**Matching a desired maximum zone-centre phonon frequency without LO shift among crystals of space group Fm-3m**

This search aims to find which of 8 crystals of space group Fm-3m reaches a maximum zone-centre phonon frequency without LO shift of 683 cm⁻¹, to within 10 cm⁻¹. The calculations use CHGNet 0.3.0 in the chgnet package, one crystal after another.

The table below gathers the volume per atom of each candidate, taken from earlier calculations.

```
candidate	volume per atom (Å³)
CaTi2GeO6	11.648
K2AuWF6	23.035
CrWO6	13.176
Sr2VAlO6	11.336
Cs2NiAuF6	16.989
MgPb2TeO6	13.161
La2HfCoO6	13.244
La2CoSnO6	13.075
```

Earlier results for crystals of space group Fm-3m offer a useful guide: among them, a larger volume per atom mostly goes with a lower maximum zone-centre phonon frequency without LO shift. That pattern shapes the choice of which candidate to try. The calculation begins with CrWO6 and returns 828 cm⁻¹. The value lies above the target. A larger volume per atom is needed, and La2HfCoO6, with 13.244 Å³, gives 793 cm⁻¹. Being too high, the result points towards a larger volume per atom, so Cs2NiAuF6 is tried next. Its volume per atom is 16.989 Å³, and it yields 450 cm⁻¹. The search closes here with nothing found. The results so far, read together with the rule that guided each choice, place the wanted volume per atom between 13.244 Å³ and 16.989 Å³. No candidate left to try lies in that range, and the closest any result came was La2HfCoO6's 793 cm⁻¹.